### Adjusting pressure to reach a set mean nearest-neighbour distance for ZnGeN2 (R3m)

At which pressure does the mean nearest-neighbour distance of ZnGeN2 (R3m) come to 1.8334 Å, within 0.0020 Å? This is determined by calculations with PET-MAD-S 1.6 in UPET 0.3.1. Only 0, 5, 10 and 15 GPa are available as settings for the runs.

The first run, at 0 GPa, gives 1.8689 Å. Status: the value is too high. It is known that pressure usually brings the atoms closer together. Setting 10 GPa lies on the side this indicates, and its result is 1.8430 Å. By a linear estimate the target lies at about 13.7 GPa. The nearest setting, 15 GPa, is run next and gives 1.8321 Å. That meets the target of 1.8334 Å within the set tolerance, so no further runs are needed.